A crystal with the wanted Debye temperature among crystals of space group Cmm2

Here is how I searched 11 crystals of space group Cmm2 for a Debye temperature of 264.3 K, within 10.0 K. The runs used PET-OMAD-S in UPET, one candidate at a time. These are the volumes per atom from earlier calculations, one per candidate.

```
candidate     volume per atom (Å³)
Si5GeSn2                    23.525
Mg3Sb2As2P2                 26.288
TaNbW2O8                    11.416
Sc3Al3Ga2As8                24.625
Sc3Al3Ga2N8                 12.026
Sc3Al3Ga2P8                 22.204
Ga2In2SbP3                  24.667
TiVW2S8                     17.858
Si4GeSn3                    25.260
Sc2Al3In3N8                 13.145
Si5Sn2Pb                    25.396
```

Earlier results for crystals of space group Cmm2 show that those with a larger volume per atom mostly have a lower Debye temperature. I used that to pick the next candidate.

1. The first run was for Si5GeSn2. It gave a Debye temperature of 338.8 K.
2. The result was above the target. So I went to a larger volume per atom and chose Mg3Sb2As2P2 (26.288 Å³). That gave 179.8 K.
3. A straight line through the two latest results hits the target at a volume per atom of about 24.820 Å³. The best match left is Ga2In2SbP3, at 24.667 Å³, and it gave 283.9 K.
4. A straight line through the last two results puts the target at a volume per atom of about 24.972 Å³. Of those left, Si4GeSn3 comes nearest, at 25.260 Å³. It gave 290.1 K.
5. That didn't follow the rule. The result for Si4GeSn3 moved away from the target, so more than volume per atom matters here. I kept going. To lower the result, the next crystal has a larger volume per atom: Si5Sn2Pb, at 25.396 Å³. Its calculation gives 268.7 K.

This one fits, so I stopped here.